**Screening crystals that contain rubidium by band gap**

Here the question is which of 10 crystals that contain rubidium reaches a band gap of 4.975 eV, within 0.200 eV. We answer it by calculating one candidate after another with PBE in VASP 6.6.1.

Earlier calculations give the formation energy of each candidate, as the table below lists.

| candidate | structure | formation energy (eV/atom) |
|---|---|---|
| RbLiNb2O6 | R3 | −2.569 |
| CsRbF2 | P4/mmm | −2.643 |
| RbZr2BiO6 | P4/mmm | −2.523 |
| Rb2HfI5Cl | I4mm | −1.450 |
| RbBa4Sb3O | I4/mcm | −1.298 |
| RbB2C6 | Amm2 | −0.079 |
| RbLiTa2O6 | R3m | −2.600 |
| RbScPBr | R3m | −1.259 |
| Rb4CuAsBr3 | P-6m2 | −1.158 |
| RbKPd3Te4 | Fdd2 | −0.637 |

Earlier results indicate that, within crystals that contain rubidium, the band gap is mostly smaller where the formation energy is higher. This trend guides the selection. We begin with RbKPd3Te4 and obtain 0.439 eV. The result falls short of the target. We turn to a crystal with a lower formation energy, CsRbF2 with −2.643 eV/atom, and obtain 5.086 eV. This matches the target of 4.975 eV, and the search stops after two runs.